## Which pressure sets the lattice parameter a of GaHgCl4 (P-1) to a given value

Target: lattice parameter a of GaHgCl4 (P-1) equal to 6.12 Å within 0.02 Å, varying pressure. Method HSE06+D3, code VASP 6.6.1. The setting can only take the values 0, 1, 2 and 4 GPa.

The initial calculation at 0 GPa gives 6.55 Å. Current result: too high. Pressure usually shortens the lattice parameters, so the correction points one way, and 1 GPa is the next run. It gives 6.35 Å. Fitting a line through the last two results puts the target near 2.1 GPa. I ran the nearest setting, 2 GPa: 6.25 Å. From a linear estimate the target lies at about 3.3 GPa, so next is 4 GPa, the closest available. It gives 6.12 Å. This meets the target within the tolerance. Total: four runs.